A strain normal to the plane of −2.11 %, within 0.20 %, was sought for NiF2 (rutile) by varying the biaxial strain in the (001) plane. All runs were performed with PBEsol in VASP 6.6.1. The settings available for the runs are limited to -2.4, -1.2, +1.2 and +2.4 %.

The calculation at −2.4 %, the first of the series, gave 2.28 %. Because a crystal that is stretched in a plane usually gets thinner across it, a value that is too high indicates on which side the next setting should lie. Accordingly, +1.2 % was tried, with a result of −1.10 %. According to a straight line through the two latest results, the target lies at about +2.3 %. At +2.4 %, the nearest possible setting, −2.16 % was obtained. With this, the target was reached to within the tolerance after three runs in total.